## A search among crystals of space group P-4m2 for a prescribed maximum zone-centre phonon frequency without LO shift

Which of 12 crystals of space group P-4m2 has a maximum zone-centre phonon frequency without LO shift of 487.28 cm⁻¹ (tolerance 20.00 cm⁻¹)? Candidates are evaluated sequentially with PBEsol in Quantum ESPRESSO.

Earlier calculations give the bulk modulus of each candidate:

```
candidate,bulk modulus (GPa)
Al3BP2N2,152
ScGa5N6,180
KYMgN2,41
Al4Sb3As,58
ScIn5N6,138
ScAl5N6,190
Si3Ge,87
Al4As3P,76
InBN2,220
MgZnS2,68
Zr2SiGeS2,137
MgZnTe2,43
```

The selection is guided by earlier results for crystals of space group P-4m2: in these, bulk modulus and maximum zone-centre phonon frequency without LO shift mostly increase together. Starting with Al4Sb3As, the maximum zone-centre phonon frequency without LO shift is 345.92 cm⁻¹. The last value lies below the target. Moving to a higher bulk modulus, Si3Ge (87 GPa) is calculated, and 487.53 cm⁻¹ is obtained. As this result lies within tolerance of the target value, this crystal is the one sought.